We looked among 13 crystals of four elements for one whose volume per atom came to 20.60 Å³, within 0.50 Å³, calculating one candidate after another with GFN1-xTB in tblite 0.8.0.

The table gives the mean atomic mass of each candidate, known in advance.

```
candidate    structure  mean atomic mass (u)
Al6SbAsP4           Cm                 40.21
AlB3As2P2           Cm                 33.90
Al2Ga2As3N        Amm2                 54.02
Al2Ga2SbAs3        R3m                 67.49
AlInAsP          P-4m2                 61.92
NbSi5Ge3C3        P3m1                 40.60
B3SbAs2N2         P3m1                 41.51
ZrSi4GeN8           P1                 27.73
Al6SbAs3P2          Cm                 47.53
Ga4InAs2P3          P1                 63.65
W3MoSe4S4           Pm                 90.97
Ga5InAs3P3          Cm                 65.09
GaIn3AsP3          R3m                 72.75
```

The choice of candidates drew on a pattern seen earlier in crystals of four elements: where the mean atomic mass was higher, the volume per atom was mostly larger as well.

First came AlB3As2P2, and its volume per atom turned out to be 14.59 Å³. The result fell short, so a crystal with a higher mean atomic mass came next. Al2Ga2As3N, at 54.02 u, gave 19.93 Å³. The last two points, on a straight line, placed the target at a mean atomic mass of about 56.54 u. Among those left, AlInAsP with 61.92 u came closest. Its result was 23.91 Å³. The search ended without a match. Judging by the results so far and the rule that had guided the search, the crystal we wanted should have had a mean atomic mass between 54.02 u and 61.92 u, yet none of the untried candidates fell in that range. The closest result, after three runs, was that of Al2Ga2As3N, at 19.93 Å³.